For GaAs (wurtzite), the biaxial strain in the (0001) plane is varied until the maximum zone-centre phonon frequency without LO shift is 269 cm⁻¹ within 1 cm⁻¹. All runs use PBE+D3(BJ) in GPAW. The available settings are limited to -2.4, -1.2, 0, +1.2 and +2.4 %.

A first run at -1.2 % yields 276 cm⁻¹.

The result lies above the target, and a single run gives no direction. The run at 0 % gives 269 cm⁻¹.

This meets the target within the tolerance. The search ends after two runs.